# Selection among crystals that contain zirconium by formation energy

We search 13 crystals that contain zirconium for a formation energy of -1.13 eV/atom, allowing a tolerance of 0.08 eV/atom. Each candidate is treated individually with VASP at the r2SCAN level. For each candidate, the mean nearest-neighbour distance has been determined in earlier calculations. These values are collected below.

| candidate | mean nearest-neighbour distance (Å) |
|---|---|
| Sc4Zr2VTe2 (Amm2) | 2.8671 |
| Zr2Ge3Sn2C (R3m) | 2.4722 |
| Zr3Nb2N5 (R-3m) | 2.2491 |
| ZrRuTe (half-Heusler) | 2.7254 |
| Zr2HfAlN4 (Pmm2) | 2.1607 |
| ZrTi2MoGe4 (C2/m) | 2.5883 |
| ZrV6N7 (R-3) | 1.9461 |
| BaCaZrTiO6 (F-43m) | 2.1544 |
| ZrNb2Pb3O9 (P4/mmm) | 2.2034 |
| ZrRhAs (half-Heusler) | 2.6305 |
| ZrTi2WN2 (Amm2) | 2.0736 |
| ZrRu2 (P6_3/mmc) | 2.6899 |
| ZrSiGe2O8 (Cmmm) | 1.8647 |

Earlier results for crystals that contain zirconium show that those with a larger mean nearest-neighbour distance mostly also have a higher formation energy. This tendency guides the choice of candidates.

We begin with ZrRu2, for which the formation energy comes out as -0.41 eV/atom.

This result is too high, so a crystal with a smaller mean nearest-neighbour distance is chosen next: Zr2Ge3Sn2C, with a mean nearest-neighbour distance of 2.4722 Å. It gives 0.17 eV/atom.

Contrary to the rule of thumb, Zr2Ge3Sn2C moved the result away from the target. Evidently the mean nearest-neighbour distance does not account for everything, and the search goes on. With the result too high, ZrTi2WN2 is selected for its smaller mean nearest-neighbour distance (2.0736 Å). Its calculated value is -1.11 eV/atom.

This crystal is therefore the one sought, and the search ends after three runs.